The biaxial strain in the (010) plane is varied until the volume per atom of HfNiIr2Si4 (Pm) equals 14.658 Å³ to within 0.020 Å³. Each run is a calculation with PBE in VASP 6.6.1. Runs can be carried out at -1.6, -0.8, 0, +0.8 and +1.6 % only.

A first calculation is carried out at 0 %. It gives 14.767 Å³. The present value is too high. As stretching a crystal usually gives it more volume, the appropriate next setting is -1.6 %. The calculation at this setting gives 14.531 Å³. Fitting a straight line to the two most recent runs gives an estimate of about -0.74 %. The nearest setting that can be used is -0.8 %, where the result is 14.650 Å³. As this lies within the tolerance, the search terminates here.

The runs described above are listed below in the order in which they were performed.

| strain (%) | volume per atom (Å³) |
|---|---|
| 0 | 14.767 |
| -1.6 | 14.531 |
| -0.8 | 14.650 |